The question addressed here is at which biaxial strain in the plane normal to [111] the volume per atom of Sr (fcc) comes to 52.98 Å³, allowing a deviation of 0.10 Å³. Calculations with PBEsol, run in the unnamed plane-wave code, are used to answer it. Runs can be carried out at -2.5, -2.08, -1.67, -1.25, -0.83, -0.42, 0, +0.42, +0.83, +1.25 and +1.67 % and at no other settings.

A first calculation at +0.42 % returns 52.31 Å³. The result up to here was too low. Given that stretching a crystal usually gives it more volume, the appropriate next setting was +1.67 %, and it gave 53.44 Å³. A linear estimate from the last two runs places the target near +1.16 %, so the next run is made at the nearest available setting, +1.25 %. It yields 53.05 Å³. The run at +1.25 % gives 53.05 Å³, which meets the target of 52.98 Å³. In all, three runs were needed.

The table below lists every run described above in the order in which it was carried out.

| strain (%) | volume per atom (Å³) |
|---|---|
| 0.42 | 52.31 |
| 1.67 | 53.44 |
| 1.25 | 53.05 |